**Screening of crystals that contain scandium for a specified longitudinal speed of sound**

Which of 8 crystals that contain scandium comes to a longitudinal speed of sound of 7.81 km/s, within 0.10 km/s, was determined through successive PET-OMat-S calculations in UPET 0.3.1, one candidate per run. The candidates are listed below together with their known mean atomic masses.

| candidate | structure | mean atomic mass (u) |
|---|---|---|
| Sc3GaIn2N6 | Pm | 43.19 |
| ScAl2InN4 | Ama2 | 33.72 |
| Sc2SiPb | Pmn2_1 | 81.30 |
| ScH2 | fluorite | 15.66 |
| Sc3InB | Pm-3m | 52.10 |
| ScAl3N4 | P-43m | 22.74 |
| Sc2AlN3 | C2/m | 26.49 |
| ScAl2RuO6 | R3 | 29.60 |

For crystals that contain scandium, earlier calculations indicate that the longitudinal speed of sound is mostly lower where the mean atomic mass is higher. The search made use of this.

Starting with Sc2AlN3, the calculation gives a longitudinal speed of sound of 9.71 km/s. Since the value exceeds the target, the next candidate is Sc3InB, whose mean atomic mass is higher at 52.10 u. Its result is 5.76 km/s. From the last two results, a linear estimate points to a mean atomic mass of about 38.81 u. Among the crystals not yet calculated, Sc3GaIn2N6 lies nearest, at 43.19 u, and gives 6.51 km/s. The straight line connecting the two most recent results reaches the target at a mean atomic mass of about 27.75 u, so ScAl2RuO6, with 29.60 u, is calculated next. It gives 7.84 km/s. This crystal is therefore the one that was sought, and the search ended there.